The question is which of 9 crystals that contain tin comes within 0.1 g/cm³ of a density of 6.9 g/cm³. Calculations with PBE in SIESTA 5.4.2 check one candidate at a time. Already known for each candidate is the mean atomic mass, listed here:

\begin{tabular}{lrr}
\hline
candidate & structure & mean atomic mass (u) \\
\hline
Sr2HfSnO6 & P4/mmm & 57 \\
CuAuSn & I4/mmm & 126 \\
SiGeSn2O8 & Cmm2 & 39 \\
HfSnO4 & C2/m & 60 \\
Cu3Ag3Sn2 & Pm & 94 \\
SnPbBi2O6 & R-3 & 84 \\
MgCu4Sn & F-43m & 66 \\
SrGaSnH & P3m1 & 69 \\
LaNi3Sn2 & P6/mmm & 92 \\
\hline
\end{tabular}

In crystals that contain tin, a higher mean atomic mass usually comes with a higher density, according to earlier results. The search relies on this. We start with Cu3Ag3Sn2. Its density comes out as 9.0 g/cm³. The result exceeds the target. We move to a lower mean atomic mass and pick HfSnO4 (60 u), which gives 6.9 g/cm³. This crystal meets the target of 6.9 g/cm³. The search ends after two runs.